### Selecting a crystal with a target shear modulus from crystals that contain calcium

To identify a crystal with a shear modulus of 90 GPa (tolerance 3 GPa) among 14 crystals that contain calcium, MACE-MPA-0 calculations were run in MACE 0.3.16 for one candidate at a time.

Values of the formation energy from earlier calculations are given for all candidates in the table that follows.

| candidate | structure | formation energy (eV/atom) |
|---|---|---|
| CaTiTeO2 | P4/mmm | −1.963 |
| SrCaHf2O6 | P4/mmm | −3.464 |
| CaLa2SiO6 | R-3 | −3.281 |
| CaSi2Ge2 | P-3m1 | −0.089 |
| CaOsS3 | I4/mcm | −0.714 |
| BaCaZr2O6 | Fm-3m | −3.298 |
| Ba2CaHf3O9 | P4/mmm | −3.486 |
| Ca4SbAs | I4mm | −0.889 |
| Ca3GaO | Pm-3m | −1.442 |
| CaMgSnPBr3 | Pmmm | −1.139 |
| Ba2CaNb3O9 | Cmmm | −2.874 |
| SrCa2Te3 | C2/c | −1.702 |
| CaLiZn2 | F-43m | −0.156 |
| SrCaNb2O6 | P4/mmm | −2.859 |

Among crystals that contain calcium, earlier results showed that the shear modulus was mostly lower where the formation energy was higher, and candidates were chosen accordingly.

The search began with Ba2CaNb3O9, which gave 59 GPa. Since the value fell short of the target, the next candidate had a lower formation energy. This was Ba2CaHf3O9 (−3.486 eV/atom), which gave 89 GPa. This crystal was therefore the one sought, and the search ended.